# Tuning the volume per atom of ZrVIrSi2 (I-4m2) by biaxial strain in the (110) plane

For ZrVIrSi2 (I-4m2), I need the biaxial strain in the (110) plane that brings the volume per atom to 15.789 Å³, within 0.030 Å³. The runs use PBEsol in VASP. The available settings are -2, -1, 0, +1 and +2 %, and nothing in between.

I begin with +1 % and get 15.637 Å³. So far the result is too low. I know that stretching a crystal usually gives it more volume. That points to +2 %, and there I got 15.800 Å³. This result is within the tolerance, so no further runs are needed. Interpolating between runs, I expect exactly 15.789 Å³ at about +1.93 %.